**Adjusting pressure to reach a chosen basal-plane product of resistivity and mean free path in Mg (hcp)**

The task was to determine at which pressure Mg (hcp) has a basal-plane product of resistivity and mean free path of 9.744 ×10⁻¹⁶ Ω m² to within 0.004 ×10⁻¹⁶ Ω m². I answered it with PBE runs in VASP. In this setup, runs are possible only at 0, 0.5, 1 and 1.5 GPa.

The first run, at 0 GPa, gave 9.660 ×10⁻¹⁶ Ω m².

Because the first result was too low at the extreme setting, only one side of the range is left to search. I took 0.5 GPa next and obtained 9.743 ×10⁻¹⁶ Ω m². The result lies within the tolerance of the target, so no further runs are needed.